At which pressure would the density of PtS2 (CdI2 type) come to 8.95 g/cm³, within 0.07 g/cm³? We answered this with PBE+D3(BJ) runs in the unnamed plane-wave code. Runs were possible only at -1, 0, 0.3, 0.7, 1.5, 3, 5 and 10 GPa.

The search began at 1.5 GPa, with a result of 8.58 g/cm³. Because pressure raises the density, and the value so far was too low, we moved to 10 GPa. It gave 9.40 g/cm³. A straight line through the last two runs reached the target at about 5.34 GPa. The nearest available setting was 5 GPa, which gave 8.98 g/cm³. The value was within the tolerance, which ended the search.